Calculations with PET-OMat-S in UPET are made, one candidate after another, to find which of 16 crystals that contain tantalum reaches a shear modulus of 31.2 GPa within 6.0 GPa. Listed below is the formation energy of each candidate, as found in earlier calculations.

| candidate | structure | formation energy (eV/atom) |
|---|---|---|
| ScTaB2 | Pmn2_1 | -0.6467 |
| TaNb5C6 | Amm2 | -0.1544 |
| Ta3V3Sb2 | Pmm2 | -0.0815 |
| TaCo4Ni3Si4 | Pm | -0.4189 |
| Hf2Ta3 | C2/m | 0.1063 |
| TaNb3Mo2 | P-3m1 | -0.0538 |
| TaNi6Ir2Si3 | Pm | -0.4520 |
| Ta5W3 | Cmm2 | -0.0343 |
| Zr2HfTi4TaSi8 | Cm | -0.7675 |
| TaW2N3 | P-6m2 | -0.5265 |
| Li2ScTaRh4 | R-3m | -0.5872 |
| Ta3Ga | Pm-3n | -0.0945 |
| TaW2MoC4 | Amm2 | -0.2259 |
| Ta6Si2Ge | P-62m | -0.3664 |
| TiTa7C8 | Pmmm | -0.6897 |
| TaNb3P4 | Cmmm | -0.5475 |

Among crystals that contain tantalum, a higher formation energy has generally gone together with a lower shear modulus in earlier results, and the search makes use of this.

The first candidate is TaW2N3, for which the shear modulus comes out as 147.7 GPa.

A higher formation energy is called for, as the last value was too high. For Ta5W3, with a formation energy of -0.0343 eV/atom, the calculation gives 60.0 GPa.

This is too high, so a crystal with a higher formation energy is taken next: Hf2Ta3, whose formation energy is 0.1063 eV/atom. It gives 31.5 GPa.

Its value lies within the tolerance, and this crystal is accordingly the one that was sought. The search required three runs.